# The biaxial strain in the (0001) plane at which W3MoSe8 (P-6m2) reaches a set volume per atom

The target is a volume per atom of 18.70 Å³ for W3MoSe8 (P-6m2), with a tolerance of 0.03 Å³. The setting varied is the biaxial strain in the (0001) plane. Each run uses GFN1-xTB in tblite. Calculations are available only at -1, -0.5, 0, +0.5 and +1 %.

At -0.5 %, the first run gives 18.88 Å³. A result that is too high calls for a change of setting. The change is chosen because stretching a crystal usually gives it more volume. -1 % is taken next. It yields 18.72 Å³. The result matches the target of 18.70 Å³ within the tolerance. No further run is needed.